Volume per atom of Ba (bcc) as a function of pressure

At what pressure does the volume per atom of Ba (bcc) come to 69.47 Å³, within 2.00 Å³? To answer this, we carried out r2SCAN calculations with the unnamed code. The setting can take only the values -1, 0, 0.9, 2.1, 9, 15, 22.5 and 30 GPa, and no other values were available for the calculations.

We started at 15 GPa, which gives 31.33 Å³. Our value is too low. We know that pressure lowers the volume per atom, so the next setting to try is 2.1 GPa, and it yields 53.64 Å³.

The linear estimate based on the last two runs is about −7.05 GPa. At −1 GPa, the nearest setting available, the result is 75.25 Å³. Fitting a straight line to the last two points gives an estimate of about −0.17 GPa. The next run is at the nearest available setting, 0 GPa, and gives 65.11 Å³. No available setting meets the tolerance. The results for −1 GPa and 0 GPa, which are neighbours, bracket the target of 69.47 Å³, and of the two, 0 GPa comes closest with 65.11 Å³. Linear interpolation puts the target at about −0.43 GPa.